## Finding the share of Al replaced by Sc that gives AlN (zinc blende) a target electronic permittivity

We run Quantum ESPRESSO 7.5 with PBEsol at several values of the share of Al replaced by Sc until the electronic permittivity of AlN (zinc blende) lies within 0.10 of 4.58. Runs are possible only at 0, 25, 50, 75 and 100 %, and the search therefore stays within this set.

We start at 25 % and obtain 5.38.

We are above the target and do not yet know the direction, so we probe 0 %. The result is 4.61.

That meets the tolerance, so no further run is needed.